### The ionisation energy of films with (110) faces: a search for a given value

Among 16 films with (110) faces, a crystal with an ionisation energy of 5.26 eV, within 0.10 eV, was sought. Candidates were calculated one after another with PBEsol in GPAW.

Earlier calculations had provided the mean nearest-neighbour distance for every candidate. These values are given in the following table.

\begin{tabular}{lrrr}
\hline
candidate & crystal structure & film & mean nearest-neighbour distance (Å) \\
\hline
AlCuTe2(110) & I-42d & 4.2 Å & 2.5415 \\
Cd3SeS2(110) & Cmc2\_1 & 18.8 Å & 2.5155 \\
BeSe(110) & zinc blende & 3.6 Å & 2.1342 \\
HfTiO4(110) & I4\_1md & 4.7 Å & 1.8608 \\
In2Ge2O7(110) & C2/m & 10.5 Å & 1.8424 \\
InP(110) & zinc blende & 22.9 Å & 2.5316 \\
Li2S(110) & antifluorite & 6.1 Å & 2.4057 \\
HgTe(110) & zinc blende & 9.2 Å & 2.7637 \\
RbBr(110) & rock salt & 14.5 Å & 3.3587 \\
GeSnTe2(110) & P4/mmm & 12.2 Å & 2.8384 \\
NaTlGeF6(110) & F-43m & 8.8 Å & 1.9603 \\
GeSnTeSe(110) & P4mm & 8.9 Å & 2.7070 \\
ScAlN2(110) & P4/mmm & 8.6 Å & 2.0674 \\
NaNO2(110) & Imm2 & 5.9 Å & 1.5439 \\
Sn2SeS3(110) & Imm2 & 15.7 Å & 2.5616 \\
In2AsP(110) & I-42d & 6.3 Å & 2.5542 \\
\hline
\end{tabular}

Earlier results for films with (110) faces showed that those with a larger mean nearest-neighbour distance mostly had a lower ionisation energy, and this guided the choice of candidates.

For the first candidate, BeSe(110), the calculation gave an ionisation energy of 6.31 eV.

The result was too high. A candidate with a larger mean nearest-neighbour distance was therefore chosen, InP(110) at 2.5316 Å, and it gave 5.17 eV.

This crystal therefore matched the target of 5.26 eV, and the search was complete after two runs.